# Elastic constant C33 of crystals that contain carbon: screening for a target value

One candidate at a time, SevenNet-l3i5 calculations in SevenNet are used to find which of 11 crystals that contain carbon reaches an elastic constant C33 of 330.3 GPa, to within 20.0 GPa. The formation energy of each candidate, taken from earlier calculations, is listed below.

\begin{tabular}{lrr}
\hline
candidate & structure & formation energy (eV/atom) \\
\hline
Ta2NbCN2 & P3m1 & -0.792 \\
HfTa3NbC5 & I4mm & -0.701 \\
Hf2Ta2NbC5 & R-3m & -0.788 \\
Ta2GeC & P3m1 & 0.037 \\
Zr7NbC4 & R3m & -0.658 \\
Al2Mo4CN & P-3m1 & -0.258 \\
TiCr4CN4 & P3m1 & -0.581 \\
ZnCr4SnC2 & P-6m2 & -0.100 \\
Ga2CO & P-6m2 & -0.405 \\
BaNa4CS & P-6m2 & 0.091 \\
HfNbC2 & P-3m1 & -0.366 \\
\hline
\end{tabular}

Earlier results for crystals that contain carbon show that those with a higher formation energy mostly have a lower elastic constant C33. This trend, which holds for crystals that contain carbon, was used to guide the choice.

For BaNa4CS, taken first, the elastic constant C33 is found to be 48.9 GPa. The value falls short of the target. A lower formation energy is chosen, that of Al2Mo4CN (−0.258 eV/atom), giving 337.9 GPa. This result meets the target of 330.3 GPa, so the crystal sought has been found, after two runs.